Among 13 crystals of space group C2/m, we want one whose band gap comes to 5.6 eV, within 0.3 eV. Calculations run one candidate at a time with HSE06 in the unnamed code.

Earlier calculations give the formation energy of each candidate, listed below.

```
candidate   formation energy (eV/atom)
Ca3Zr2HfN6                      −1.618
Ba2LaTaO6                       −3.193
VMoSi4                          −0.498
Ca3Nb2O8                        −2.960
Mg6TeSe5                        −1.314
MgP2O6                          −2.259
AlWS4                           −0.703
Hf2Nb4C3                        −0.686
Mg6Se5S                         −1.428
Sc2Se3                          −1.902
Co2NiCuSn4                       0.075
Sc2Ge2O7                        −2.673
Sc2O3                           −3.678
```

In earlier results for crystals of space group C2/m, the ones whose formation energy is higher mostly have a band gap that is smaller, so the formation energy is a useful guide here. Our first calculation is for Ca3Zr2HfN6 and gives 1.4 eV. That is too low, so a crystal with a lower formation energy is next: Ba2LaTaO6, whose formation energy is −3.193 eV/atom. It gives 5.1 eV. Following a straight line through the two latest results, we aim for a formation energy of about −3.406 eV/atom. That points to Sc2O3 (−3.678 eV/atom), which gives 5.6 eV. So this is the one, and no further candidates need checking.